We want to find the thickness of a film with (010) faces at which Mg4TeSe3 (Cm) has a mean nearest-neighbour distance of 2.5258 Å, with a tolerance of 0.0020 Å. To do this, we run PBEsol calculations in VASP 6.6.1 at several settings. The calculations can only be run at the following settings: 4.3, 6.4, 8.6 and 10.7 Å.

Our first calculation is at 6.4 Å. The result is 2.5464 Å.

The value is above the target. With only one point we cannot yet say in which direction to move, so we try 8.6 Å next and get 2.5476 Å.

Since the result moved further from the target, we switch to the other side and run at 4.3 Å, which yields 2.5259 Å.

That is close enough to the target of 2.5258 Å, and no further runs were needed. In total the search took three runs.